Search for a target maximum atomic spin moment among crystals that contain selenium

Which of 10 crystals that contain selenium has a maximum atomic spin moment of 0.82 μB, within 0.10 μB? To answer this, the maximum atomic spin moment is computed for each candidate in turn, with LDA in CP2K. The crystal structures were relaxed beforehand with PBEsol, a different method from the one used for these values.

For each candidate, the density of states near the Fermi level has been determined in earlier calculations:

| candidate | DOS within 0.2 eV of the Fermi level (states/eV per atom) |
|---|---|
| MnHgTeSe (P3m1) | 0.11 |
| V3Sb2Se3 (P-62m) | 0.80 |
| La2CoP2Se (P-6m2) | 1.01 |
| La2FeP2Se (P-6m2) | 0.63 |
| MnFeSeS (R3m) | 0.49 |
| MnGaCu2Se4 (I-4) | 0.31 |
| V3P2Se3 (P-62m) | 0.85 |
| VGaSe4 (Cmmm) | 0.57 |
| KTiSe2 (R3m) | 0.56 |
| FeCuSe2 (R-3m) | 0.65 |

Earlier results for crystals that contain selenium show that a higher density of states near the Fermi level mostly goes with a smaller maximum atomic spin moment. This tendency guided the choice of candidates. The search begins with VGaSe4, which gives 0.00 μB. The result lies below the target, so MnFeSeS, whose density of states near the Fermi level is lower at 0.49 states/eV per atom, is calculated next. It yields 3.77 μB. From the last two results, a linear estimate gives a density of states near the Fermi level of roughly 0.55 states/eV per atom. The nearest remaining candidate, KTiSe2, has 0.56 states/eV per atom and gives 0.79 μB. Its value lies within the tolerance, and it is thus the crystal sought.